This section determines the biaxial strain in the (001) plane that brings the volume per atom of ZrHfGe2O8 (P422) to 10.01 Å³ within 0.03 Å³. The calculations use PET-OMAD-S in UPET 0.3.1. Our calculations admit no settings other than -2.4, -1.2, 0, +1.2 and +2.4 %.

At 0 %, the starting point, the calculation yields 10.17 Å³.

The value so far is too high. Since stretching a crystal usually gives it more volume, the next run moves to -1.2 %, which gives 10.00 Å³.

With this value inside the tolerance, the search stops. It takes two runs in all.

Interpolating between the runs, we expect exactly 10.01 Å³ at about -1.13 %.